For Nb6AlSiC4 (P-6m2), we look for the shear strain between [11-20] and [1-100] that brings the mean nearest-neighbour distance to 2.279 Å, allowing a deviation of 0.001 Å, and we do so by running r2SCAN calculations in the unnamed plane-wave code. In answering this, we are restricted to the settings at which a run can be made, namely 0, +1.5, +3 and +4.5 %.

Starting at 0 %, we obtain 2.297 Å.

The first run was made at one end of the range of settings, and its value came out too high. Only settings on one side of it are left to try, so we turn next to +3 %, which gives 2.285 Å.

A linear estimate from the last two runs places the target near +4.5 %. The nearest setting we can use is +4.5 %, and there the calculation gives 2.279 Å.

This meets the target of 2.279 Å within the tolerance, which brings the search to an end.